Among 12 crystals of space group C2/m, the aim was to find one with a minimum direct gap of 1.076 eV within 0.200 eV. The minimum direct gap was calculated for one candidate at a time with r2SCAN+rVV10 in VASP 6.6.1. All crystal structures had been relaxed with PBE+D3(BJ) before these calculations.

Known values of the mean atomic mass for all candidates were as follows.

```
candidate    mean atomic mass (u)
BiSbSe3                     113.5
HfSn2Se6                     98.9
Mg2ZnCl6                     36.3
BiSbTeSe2                   123.3
ZnPS3                        38.5
MgCdCl4                      46.4
ZrSn3S8                      58.7
ZrHf3S8                      73.6
Mg2BrCl3                     39.1
GeSn2Se6                     87.1
Sc2Sb2Te3S3                  81.2
LiBiCl4                      59.6
```

Candidates were selected using the trend found earlier for crystals of space group C2/m: a higher mean atomic mass mostly came with a smaller minimum direct gap. The initial candidate, Mg2BrCl3, gave a minimum direct gap of 5.916 eV. The next candidate, BiSbSe3, was chosen for its higher mean atomic mass of 113.5 u, because the previous value was too high. It gave 0.358 eV. According to a linear estimate, the target corresponded to a mean atomic mass of about 103.9 u. The next candidate was HfSn2Se6 (98.9 u), which gave 0.773 eV. Fitting a straight line to the last two points gave a mean atomic mass of roughly 88.2 u for the target. The candidate nearest to this, GeSn2Se6 (87.1 u), gave 0.361 eV. Contrary to the expected trend, GeSn2Se6 gave a value further from the target, which showed that the mean atomic mass was not the sole factor. The search was continued. The next candidate, ZrHf3S8, was chosen for its lower mean atomic mass of 73.6 u, because the previous value was too low. It gave 1.068 eV. This value agreed with the target of 1.076 eV within the tolerance, and the crystal was taken as the one sought.